**Searching crystals that contain cerium for a given Young's modulus**

The search covers 12 crystals that contain cerium. Target: a Young's modulus of 150.84 GPa, within 5.00 GPa. Each candidate is calculated in turn, with SevenNet-l3i5 in SevenNet 0.13.0.

Each candidate has a formation energy from earlier calculations. These are listed below.

| candidate | formation energy (eV/atom) |
|---|---|
| Ce3ZrO8 (P4/mmm) | −3.3920 |
| Ce2TiAlO6 (P4/mmm) | −3.1439 |
| LaCeTa2Te2 (P4mm) | −0.4130 |
| Ce2SiSnO8 (I-4m2) | −2.6976 |
| Ce2TiO6 (P-3m1) | −3.1597 |
| CeZr3O8 (Pm-3m) | −3.3036 |
| Ce2CuO4 (I4/mmm) | −2.6859 |
| CeAl2Ir2 (I4/mmm) | −0.8116 |
| Ba2CeNbO6 (P4/mmm) | −2.9234 |
| CeNi2SiGe (I4mm) | −0.7461 |
| Ce3ZrO8 (Pm-3m) | −3.3940 |
| CeIr3B (Pm-3m) | −0.5877 |

Among crystals that contain cerium, a higher formation energy mostly goes with a lower Young's modulus. Earlier results show this. The choice of candidate follows it. Ce3ZrO8 (Pm-3m) is calculated first. It gives 199.88 GPa. The result exceeds the target. So the search moves to a higher formation energy, picking Ce2CuO4 (−2.6859 eV/atom). The result is 113.96 GPa. Fitting a straight line to the last two points gives a formation energy of about −2.9898 eV/atom. Ba2CeNbO6, at −2.9234 eV/atom, is the nearest match left. It yields 152.17 GPa. The result matches 150.84 GPa. This crystal is the answer.